Choosing the biaxial strain in the (110) plane that gives SiC (zinc blende) a target density

Using GPAW 26.7.0 and PBEsol, we search for the biaxial strain in the (110) plane at which SiC (zinc blende) reaches a density of 3.14 g/cm³ within 0.01 g/cm³. Calculations are available only at the following settings: 0, +1, +2 and +3 %.

Starting at 0 %, the calculation yields 3.20 g/cm³. The value so far is too high. Because stretching a crystal usually lowers its density, the next setting should lie on the side this indicates, so we try +1 %. It gives 3.15 g/cm³. The search ends at +1 % with 3.15 g/cm³, after two runs.